For ZrNb3B8 (P6/mmm), runs with r2SCAN in the unnamed code search for the share of Nb replaced by Ti that brings the density to 5.5 g/cm³, within 0.1 g/cm³. Sampling is restricted to 0, 33.3, 66.7 and 100 %, with nothing in between.

Starting at 33.3 % yields 6.1 g/cm³. Since the value is too high and a single run cannot tell the direction, 66.7 % is tried next, giving 5.5 g/cm³. The target of 5.5 g/cm³ is met within the tolerance, and the search is complete after two runs.